# Locating the share of P replaced by Nb that yields the required mean nearest-neighbour distance in KAg2PS4 (I-42m)

To find the share of P replaced by Nb giving KAg2PS4 (I-42m) a mean nearest-neighbour distance of 2.45 Å (tolerance 0.01 Å), a series of MACE-MPA-0 calculations was carried out in MACE 0.3.16. Results can only be obtained for 0, 33.3, 66.7 and 100 %.

The search begins at 0 %, which gives 2.34 Å. With the first result too low at an end of the range, only one side of the settings was left to try. Setting 66.7 % came next and yielded 2.43 Å.

The last step went the right way but not far enough, so the next run is at 100 %. It gives 2.49 Å. No setting meets the tolerance. The target of 2.45 Å lies between the results for the neighbouring settings 66.7 % and 100 %, but neither is close enough. The nearer is 66.7 %, with 2.43 Å, and a straight line between the two results reaches the target at about 78 %.